### In-plane stress of AlPbH2O2F3 (P-1) as a function of biaxial strain in the (001) plane

We look for the biaxial strain in the (001) plane at which AlPbH2O2F3 (P-1) has an in-plane stress of -2.210 GPa, within 0.200 GPa. The runs use CHGNet 0.3.0 in the chgnet package. Admissible settings: -2.4, -1.2, +1.2 and +2.4 %. No intermediate values can be computed.

The search begins at +1.2 %, where the value is 0.902 GPa. The current result is too high. It is known that more stretching needs more tensile stress. The search therefore moves to -1.2 %, which yields -1.023 GPa. A line through the last two points meets the target at about -2.7 %. The run at -2.4 %, the nearest setting, yields -2.272 GPa. This meets the target -2.210 GPa within the tolerance. The search ends, having taken three runs.